Which of 9 crystals of 5 elements has a band gap of 3.01 eV, within 0.20 eV? This is answered by calculating the band gap of one candidate at a time, with PBE in GPAW 26.7.0. All crystal structures in this set come from an earlier relaxation with r2SCAN. The following table shows the mean atomic mass of all candidates, known in advance.

| candidate | structure | mean atomic mass (u) |
|---|---|---|
| Ti2TaPd3Si2Ge | Pm | 80.5 |
| BaSrHfTiO6 | F-43m | 54.7 |
| MgHfCdGeO6 | R3 | 48.4 |
| TaNbW2Si6Ge2 | Pc | 79.6 |
| LuScSiGeO7 | P1 | 39.3 |
| Al3Ga2InAs2P4 | Cm | 50.7 |
| TaWMo2As2P2 | Pm | 96.1 |
| BaSrHfPbO6 | F-43m | 70.7 |
| LaLu5ScAlO12 | Cm | 63.9 |

Within crystals of 5 elements, previous results show an opposite trend between the two properties: as the mean atomic mass increases, the band gap mostly decreases. The next candidate is chosen with this in mind.

First, BaSrHfTiO6 is calculated. Its band gap is 2.50 eV. Too low, so the next choice is MgHfCdGeO6, whose mean atomic mass is lower (48.4 u). The result is 3.07 eV. The search stops here, since this crystal is the one that was looked for.